## Finding the biaxial strain in the (0001) plane that gives Al2PN (P3m1) a chosen strain normal to the plane

The goal is a strain normal to the plane of -0.6 % for Al2PN (P3m1), with a tolerance of 0.1 %. We vary the biaxial strain in the (0001) plane and calculate each case with LDA in GPAW 26.7.0. Runs can only be made at -2, -1, +1 and +2 %.

We start at -2 %. The result is 1.2 %. Here the result is too high. Since a crystal that is stretched in a plane usually gets thinner across it, we can tell where to look rather than guess. The next run uses -1 %, and it yields 0.7 %.

From the last two points, a straight line predicts the target at roughly +1.6 %. At +2 %, the nearest available setting, we get -1.1 %. A linear estimate from the last two runs puts the target at about +1.2 %. The closest setting we can use is +1 %, and it gives -0.6 %. That is close enough to -0.6 %, and we can stop here.